To find the strain along [001] under uniaxial stress at which Fe6Co (C2/m) has a mean nearest-neighbour distance of 2.4582 Å (within 0.0010 Å), I ran MEAM calculations in LAMMPS. We can run the calculations at -1.5, -1, -0.5 and 0 % and at no other setting.

The first run, at -0.5 %, gives 2.4560 Å. So far the value is too low. The next setting follows from the fact that stretching a crystal usually moves its atoms apart, which points to 0 %. Its result is 2.4619 Å. No available setting hits 2.4582 Å within the tolerance. The target falls between -0.5 % and 0 %, and of these -0.5 % comes closest with 2.4560 Å. Linear interpolation between them puts the target at roughly -0.31 %.